# A chosen maximum zone-centre phonon frequency without LO shift sought among crystals of three elements

A crystal with a maximum zone-centre phonon frequency without LO shift of 412 cm⁻¹, within 40 cm⁻¹, was sought among 11 crystals of three elements. The maximum zone-centre phonon frequency without LO shift was calculated for one candidate after another with SevenNet-0 in SevenNet.

Known values of the mean atomic mass for all candidates are listed below.

```
candidate         mean atomic mass (u)
GaBP2 (P3m1)                      35.6
TiVO4 (P-42_1m)                   27.1
ScNbO4 (Cmmm)                     33.6
ErZrHf2 (Pmm2)                   153.9
TiNiCu2 (F-43m)                   58.4
TiSiO4 (Fmmm)                     23.3
GePb3S4 (P4/mmm)                 102.8
AlCuO2 (I-42d)                    30.6
YAuAs2 (P4/nmm)                  108.9
LaBO3 (Pnma)                      39.5
Cr2PCl (P-4m2)                    42.6
```

For crystals of three elements, a higher mean atomic mass has been found in earlier results to go mostly with a lower maximum zone-centre phonon frequency without LO shift. The choice was guided by this.

1. The first calculation was done for TiSiO4 and gave a maximum zone-centre phonon frequency without LO shift of 1117 cm⁻¹.
2. The result exceeded the target, and GePb3S4, whose mean atomic mass was 102.8 u, was chosen for its higher mean atomic mass. It gave 255 cm⁻¹.
3. Too low, so the search moved to a lower mean atomic mass, choosing TiNiCu2 at 58.4 u. It gave 208 cm⁻¹.
4. The result for TiNiCu2 moved away from the target, against the rule of thumb, so the mean atomic mass is not all that counts. The search was continued. To bring the result up, GaBP2 was taken next, as its mean atomic mass of 35.6 u is lower. It gave 600 cm⁻¹.
5. A linear estimate from the last two results places the target at a mean atomic mass of about 46.5 u. The nearest remaining candidate is Cr2PCl, at 42.6 u, which gave 395 cm⁻¹.

The target of 412 cm⁻¹ is met within the tolerance, so this crystal is the one that was sought.